### Identifying a crystal with a prescribed minimum direct gap among crystals of space group R-3 that contain oxygen

The question considered here is which of 12 crystals of space group R-3 that contain oxygen reaches a minimum direct gap of 6.3 eV to within 0.1 eV. Calculations in FLEUR with WC address it, candidate by candidate. Structural relaxation had been carried out beforehand with r2SCAN, and the resulting structures were used without further change. Values of the mean atomic mass, available beforehand for every candidate, are collected in the table below.

```
candidate  mean atomic mass (u)
KNbO3                        36
SrTiO3                       37
LiBiO3                       53
MgSiO3                       20
In6WO12                      56
La2O3                        65
LiNbO3                       30
GaInO3                       47
LiSbO3                       35
NaNbO3                       33
Ba2TaBiO6                    76
CdSnO3                       56
```

As earlier results for crystals of space group R-3 that contain oxygen show, those with a higher mean atomic mass mostly have a smaller minimum direct gap, and this relationship informs the order in which candidates are examined. For La2O3, the first crystal considered, the minimum direct gap comes out as 3.8 eV. Since the result falls short of the target, the next candidate is chosen with a lower mean atomic mass. This is KNbO3, with a mean atomic mass of 36 u, and its calculation yields 4.1 eV. The result is below the target, which points to a crystal with a lower mean atomic mass. For LiNbO3, with a mean atomic mass of 30 u, the value obtained is 4.0 eV. The result for LiNbO3 moved away from the target, contrary to the rule of thumb, which shows that the mean atomic mass is not the only factor. To raise the result, a candidate with a lower mean atomic mass is selected, namely MgSiO3 (20 u). It yields 6.3 eV. The result matches the target of 6.3 eV within the tolerance, so this crystal is identified as the one sought.